For Si (diamond), the share of Si replaced by Sn is sought at which the lattice parameter a comes to 6.064 Å, with a tolerance of 0.060 Å. Each run is a PET-OMat-S calculation in UPET 0.3.1. Calculations are available only at 0, 37.5, 50, 75 and 100 %.

The first run, at 37.5 %, gives 5.909 Å. This is too low, and a single run does not show which direction raises it, so a second run is made at 0 %. It gives 5.467 Å. A linear estimate from the last two runs places the target near 51 %. The closest setting that can be used is 50 %, and it yields 6.072 Å. With this result inside the tolerance, the search is complete.